Here 12 crystals of space group I-42d are checked one at a time for a band gap of 2.572 eV, to within 0.100 eV, using HSE06 in VASP. Relaxation of the structures was done separately, with r2SCAN.

The candidates and their known mean atomic mass are as follows.

| candidate | mean atomic mass (u) |
|---|---|
| NaGaS2 | 39.2 |
| SnS2 | 60.9 |
| GeSe2 | 76.9 |
| Ga2GeS | 61.0 |
| TlCuSe2 | 106.5 |
| Be2SeS | 32.3 |
| InAuS2 | 94.0 |
| Al2CS | 24.5 |
| Cd2TeSe | 107.8 |
| BeSnP2 | 47.4 |
| SnSe2 | 92.2 |
| SnO2 | 50.2 |

For crystals of space group I-42d, the mean atomic mass and the band gap have mostly moved in opposite directions in earlier results. So we pick candidates with that in mind.

Candidate one is SnS2, which gives 3.015 eV. The result is too high. We move to GeSe2, whose mean atomic mass is higher at 76.9 u, and get 2.594 eV. That fits the target of 2.572 eV. The crystal is found after two runs.